Among 10 crystals of space group C2/m, one with a band gap of 2.007 eV, within 0.100 eV, was sought. The band gap was calculated for one candidate at a time with the unnamed plane-wave code at the r2SCAN level. The calculations were based on structures relaxed in advance with PBEsol.

The table below gives the previously known mean atomic mass of each candidate.

| candidate | mean atomic mass (u) |
|---|---|
| Ca2Mn3O8 | 28.7 |
| CoPd2Rh | 93.7 |
| YGaO3 | 41.3 |
| Al5Cu3Ru2 | 52.8 |
| ScGaO3 | 32.5 |
| InB2N3 | 29.7 |
| Na2CeYSe4 | 73.9 |
| Hf4CoIr7 | 176.5 |
| Ta2NbTe6 | 135.6 |
| Ni8PtRu3 | 80.7 |

For crystals of space group C2/m, it was found earlier that the band gap is mostly smaller where the mean atomic mass is higher. This trend is used in selecting candidates. Ta2NbTe6 was calculated first, yielding a band gap of 0.000 eV. A result below the target was obtained, so Na2CeYSe4 was selected, having a lower mean atomic mass of 73.9 u. The calculation gave 0.210 eV. The value falls short of the target. Accordingly, Ca2Mn3O8, whose mean atomic mass is lower at 28.7 u, was calculated next and yielded 1.941 eV. This crystal meets the tolerance and is recorded as the result of the search, which required three runs.